Among 14 crystals that contain chlorine, one is sought whose formation energy is -0.29 eV/atom within 0.05 eV/atom. Calculations with PET-OMAD-S in UPET 0.3.1 are run on one candidate after another. For reference, the table below gives the mean nearest-neighbour distance of the candidates, taken from earlier calculations.

```
candidate,structure,mean nearest-neighbour distance (Å)
K4H3Cl,Pm-3m,2.957
Cd4P6ICl,C2,2.414
CsK3Cl4,Pm-3m,3.236
Ca6Bi3Br2Cl,P31m,2.940
KTlCl2,P-3m1,3.129
Ca6P3Br2Cl,P31m,2.802
CsNaICl,P4/mmm,3.221
K3Br2Cl,P-6m2,3.214
Rb2PtCl4,P4/mmm,2.594
Ba2PCl,R-3m,3.196
Li2AuCl3,P-3m1,2.575
Cs3KI2Cl2,I4/mmm,3.478
KAg3Cl4,Pm-3m,2.810
K4PCl,R-3m,3.172
```

The choice is guided by earlier results for crystals that contain chlorine. There, crystals with a larger mean nearest-neighbour distance mostly had a lower formation energy.

Candidate one is KAg3Cl4, which gives -0.74 eV/atom. The result is too low. We move to Rb2PtCl4, whose mean nearest-neighbour distance is smaller at 2.594 Å, and get -1.38 eV/atom. This time the mean nearest-neighbour distance misled, and the result for Rb2PtCl4 moved away from the target. The search goes on. Since the result is too low, we turn to Cd4P6ICl, which has a smaller mean nearest-neighbour distance (2.414 Å). It gives -0.32 eV/atom. This is the crystal we were looking for, so the search stops here.